Among 12 crystals that contain germanium, one is to be found whose minimum direct gap equals 4.15 eV within a tolerance of 0.20 eV. The candidates are calculated one after another, with HSE06 in VASP. The calculations were performed on structures previously relaxed with r2SCAN+rVV10.

Below, each candidate is listed together with its known mean atomic mass.

| candidate | mean atomic mass (u) |
|---|---|
| SiGe3 (Imm2) | 61.5 |
| PdGeO3 (C2/m) | 45.4 |
| Ge2Sb4Te7Se (Pm) | 114.6 |
| Sc2Ge2Se5 (P-3m1) | 70.0 |
| Ca2GeSnF8 (P4mm) | 35.3 |
| GeBi2Te4 (R-3m) | 143.0 |
| GeSb2S4 (R3m) | 63.5 |
| ScInGe2Te5 (P3m1) | 104.8 |
| Ge3SnO6 (R3) | 43.3 |
| GeH4 (P2_12_12_1) | 15.3 |
| GeSb4Te6S (P-3m1) | 113.1 |
| ScGe2BiTe5 (R3m) | 115.2 |

Among crystals that contain germanium, a higher mean atomic mass has mostly been found to go with a smaller minimum direct gap. The choice of candidates is guided accordingly.

For SiGe3, taken first, the minimum direct gap comes out as 0.77 eV. This is too low, so a crystal with a lower mean atomic mass is taken next: GeH4, whose mean atomic mass is 15.3 u. It gives 7.21 eV. If the last two results are joined by a straight line, the target corresponds to a mean atomic mass of roughly 37.3 u. Among those not yet calculated, Ca2GeSnF8 (35.3 u) is nearest, and the result is 4.80 eV. Drawing a straight line through the two most recent results places the target near a mean atomic mass of 40.7 u. The candidate closest to this is Ge3SnO6 (43.3 u), which yields 4.23 eV. The crystal sought has thus been found, after four runs.